A target density for MgHfFe2Pt2 (Imm2): search over the biaxial strain in the (001) plane

The density of MgHfFe2Pt2 (Imm2) is to be brought to 12.1 g/cm³, within 0.1 g/cm³. The required biaxial strain in the (001) plane is found by runs with PBE, done in VASP. Runs are possible only at -1, 0, +1 and +2 %.

At 0 %, a first value of 12.4 g/cm³ is obtained.
The present value is too high. The side to search is set by a known relation: stretching a crystal usually lowers its density. Accordingly +2 % is used. It yields 12.1 g/cm³.
The result is close enough to 12.1 g/cm³, and the search is complete.